# Finding a crystal with a given bulk modulus among crystals of space group P3m1 that contain carbon

Target: a bulk modulus of 171 GPa, within 4 GPa, from a pool of 8 crystals of space group P3m1 that contain carbon. Each run covers one candidate, using PET-OMAD-S in UPET 0.3.1. Known values of the volume per atom, taken from earlier calculations, are given for all candidates in the table.

| candidate | volume per atom (Å³) |
|---|---|
| HfV2CN2 | 9.608 |
| HfSiC2 | 12.998 |
| Ti3Nb3Al2C4 | 12.767 |
| WMoSi2C4 | 11.460 |
| HfTa2CN2 | 10.956 |
| Si2GeSnC2 | 15.342 |
| TiMoC | 12.273 |
| HfNb2CN2 | 11.010 |

For crystals of space group P3m1 that contain carbon, earlier results mostly pair a larger volume per atom with a lower bulk modulus. Candidates are picked with this in mind.

1. First up is TiMoC: 209 GPa.
2. With the result too high, we turn to HfSiC2, which has a larger volume per atom (12.998 Å³). Result: 169 GPa.

Here the search ends, since this is the crystal that was looked for.